### Controlling the volume per atom of ScAl2InN4 (P3m1) with the pressure: a worked exercise

We want the pressure at which ScAl2InN4 (P3m1) has a volume per atom of 12.771 Å³. A deviation of up to 0.020 Å³ is acceptable. The calculations use PBE in SIESTA 5.4.2. Runs are possible only at the settings 0, 1.5, 3 and 4.5 GPa.

At 0 GPa, the calculation gives 13.023 Å³.

The value so far is too high. We know that pressure lowers the volume per atom. This tells us which side to search. The next setting is 3 GPa, and it gives 12.777 Å³. That is close enough to 12.771 Å³. No further run is needed.